Which of 9 crystals that contain aluminium has a Young's modulus of 80.49 GPa, within 10.00 GPa? I calculated the Young's modulus for one candidate at a time, using LDA in Quantum ESPRESSO. The formation energy for each candidate, from earlier calculations:

```
candidate  structure  formation energy (eV/atom)
AlCo       CsCl type                       -0.65
LiAl2Ru      Heusler                       -0.51
AlIn2As3       P-3m1                       -0.12
Ba2TaAlO6      Fm-3m                       -3.42
Sc3AlN         Pm-3m                       -1.29
Sc3AlPb        Pm-3m                        0.06
Y2Al3GaN6       P3m1                       -1.34
YSc2AlN4         R3m                       -1.97
Sc2AlInN4       P2/m                       -1.46
```

For crystals that contain aluminium, earlier results show a lower Young's modulus mostly in those with a higher formation energy. The search follows this.

1. The search begins with Ba2TaAlO6, whose Young's modulus is 282.47 GPa.
2. Since the value is too high, the next choice is Y2Al3GaN6, whose formation energy is higher at -1.34 eV/atom. The result is 290.26 GPa.
3. Against the rule of thumb, Y2Al3GaN6 moved the value away from the target. The formation energy evidently does not decide alone. I continued from there. Since the value is too high, the next choice is Sc3AlPb, whose formation energy is higher at 0.06 eV/atom. The result is 80.22 GPa.

That meets the target of 80.49 GPa, and the search stops after three runs.